### Screening crystals of space group R3 by density

Among 14 crystals of space group R3, we seek one whose density is 4.44 g/cm³ within 0.20 g/cm³, calculating candidates one by one with MACE-MPA-0 in MACE.

The candidates, together with their mean atomic mass, already known, are set out below.

```
candidate	mean atomic mass (u)
Li4TaNb3O12	33.97
LiNbAgBiO6	51.27
MgZnGeSnO6	37.70
ScInBi2O6	67.37
Li2TaPO6	32.18
Ni4PtSi3	64.26
Cr3FeSi4	40.52
Co3MoSi3Ge	53.70
Li2ZrMoO6	29.70
AlGaIn2S6	51.87
LiTa2AgSe6	95.05
MgZnSn2O6	42.31
Zr3GaMo3Sn	93.74
La2LuAlO6	57.58
```

In earlier results for crystals of space group R3, the mean atomic masses and densities have mostly risen together, a higher mean atomic mass usually meaning a higher density. The selection follows this pattern.

Starting with LiNbAgBiO6, one obtains a density of 6.63 g/cm³.

This is too high, so a crystal with a lower mean atomic mass is taken next: Li2ZrMoO6, whose mean atomic mass is 29.70 u. It gives 4.38 g/cm³.

The target of 4.44 g/cm³ is matched to within the tolerance, and the search among the crystals stops here.